# A target electron affinity among films with (10-10) faces

Among 13 films with (10-10) faces, a crystal with an electron affinity of 2.151 eV within 0.100 eV is sought. The electron affinity is calculated for one candidate at a time, with PBEsol in VASP.

Values of band gap from earlier calculations are available for all candidates. They are given below.

\begin{tabular}{lrrr}
\hline
candidate & crystal structure & film & band gap (eV) \\
\hline
Mg2Zn3SnO6(10-10) & – & 10 Å, Sn at the surface & 1.1 \\
ScAuO2(10-10) & P6\_3/mmc & 11.2 Å & 1.9 \\
SiGe5C6(10-10) & P31m & 14.3 Å & 0.3 \\
WTeO6(10-10) & R-3 & 4.4 Å & 1.1 \\
Ga2SbAs(10-10) & – & 8 Å, As at the surface & 0.7 \\
YF3(10-10) & P-3m1 & 13.6 Å & 7.2 \\
LuF3(10-10) & P-3m1 & 6.7 Å & 6.6 \\
BP(10-10) & wurtzite & 13.8 Å & 0.4 \\
AlGa5N6(10-10) & P31m & 9.5 Å & 2.1 \\
GaP(10-10) & wurtzite & 6.6 Å & 1.4 \\
LaYO3(10-10) & R32 & 6.9 Å & 2.8 \\
Zn2TeS(10-10) & – & 7 Å, S at the surface & 1.8 \\
CdTe(10-10) & wurtzite & 15.9 Å & 1.1 \\
\hline
\end{tabular}

A trend is known from earlier results for films with (10-10) faces: a larger band gap mostly goes with a smaller electron affinity. It is applied here to guide the choice.

The first candidate is WTeO6(10-10), with a calculated electron affinity of 7.616 eV. A larger band gap is sought because the last value is too high. The candidate LuF3(10-10) (6.6 eV) is taken and gives 2.149 eV. The crystal sought is thereby found, and no further candidates are examined.